Here we search for an electron affinity of 1.42 eV, within 0.10 eV, among 11 films that contain iodine. Candidates are calculated one at a time with PBE in GPAW.

For each candidate, the mean nearest-neighbour distance is known from earlier calculations, as shown in the table.

```
candidate,crystal structure,film,mean nearest-neighbour distance (Å)
RbNaICl(110),P4mm,12.9 Å,2.9444
LiI(110),rock salt,4.3 Å,2.6960
Li5I3Br2(110),–,"11 Å, Br at the surface",2.7468
LiBiI4(110),Imma,9.4 Å,2.9395
Cs2RbNaI4(11-20),–,"11 Å, Na at the surface",3.4006
InTlI2(010),–,"12 Å, Tl at the surface",3.3746
CsI3(001),Pnma,10.5 Å,3.1949
Cs2PdI6(100),I4/mmm,4.6 Å,2.9960
CsRbI2(11-20),R-3m,10.8 Å,3.6774
KI(110),CsCl type,12.3 Å,3.6940
CsI(001),–,"8 Å, Cs at the surface",3.8227
```

To choose the next candidate, we use a trend seen in earlier results for films that contain iodine: those with a larger mean nearest-neighbour distance mostly have a smaller electron affinity.

Our first run is for Cs2RbNaI4(11-20), which gives 2.03 eV.

Since we are above the target, we move to a larger mean nearest-neighbour distance and try CsRbI2(11-20), with a mean nearest-neighbour distance of 3.6774 Å. This gives 1.79 eV.

The value is too high, so we choose CsI(001), which has a larger mean nearest-neighbour distance of 3.8227 Å. The calculation gives 1.47 eV.

We are within the tolerance now, so the search stops here with this crystal after three runs.